The aim was to find the pressure for which the lattice parameter c of TiSnPb2O6 (P4/mmm) equals 7.8393 Å to within 0.0100 Å. To this end, MACE-MPA-0 calculations were run with MACE 0.3.16. The accessible settings are restricted to 0, 5, 10 and 15 GPa, and no runs are possible at any other value.

The first run, at 0 GPa, gave 8.0432 Å. A value that is too high has been obtained up to this point. Since pressure usually shortens the lattice parameters, the setting 5 GPa is selected next, and the result is 7.9681 Å. Drawing a straight line through the last two points yields about 13.6 GPa for the target. The next run was therefore performed at 15 GPa, giving 7.8459 Å. The tolerance is met, and the search is concluded with three runs in total.